# Which of the crystals that contain aluminium has the wanted effective hole mass

Out of 14 crystals that contain aluminium, we want the one with an effective hole mass of 0.24 mₑ, within 0.05 mₑ. Calculations use rVV10 in the unnamed plane-wave code and treat one candidate at a time.

The table below lists the minimum direct gap for each candidate, taken from earlier calculations.

| candidate | minimum direct gap (eV) |
|---|---|
| Al3B4N7 (Cm) | 3.3 |
| AlB5As6 (P-62m) | 0.6 |
| Al2Se5 (C2/m) | 1.4 |
| AlBN2 (P-3m1) | 2.0 |
| AlB2N3 (Fmm2) | 3.6 |
| Al2PN (P-6m2) | 1.0 |
| AlGa2In3Se3S3 (Cm) | 0.4 |
| AlBPN (P-6m2) | 0.8 |
| AlBAs2 (Amm2) | 0.7 |
| AlB5P6 (P-62m) | 0.7 |
| Al2TeSe (R3m) | 1.0 |
| Al2Bi2Te3S3 (Pm) | 0.6 |
| AlBP2 (Amm2) | 0.9 |
| RbKAl2H8 (Cmmm) | 2.7 |

Among crystals that contain aluminium, a larger minimum direct gap has so far mostly gone with a larger effective hole mass. This guides the choice of the next candidate.

The first candidate is AlB5As6, and its effective hole mass comes out as 0.54 mₑ.

The value exceeds the target, so AlGa2In3Se3S3, with a smaller minimum direct gap of 0.4 eV, comes next and gives 0.25 mₑ.

We have found the crystal we were looking for, after two runs.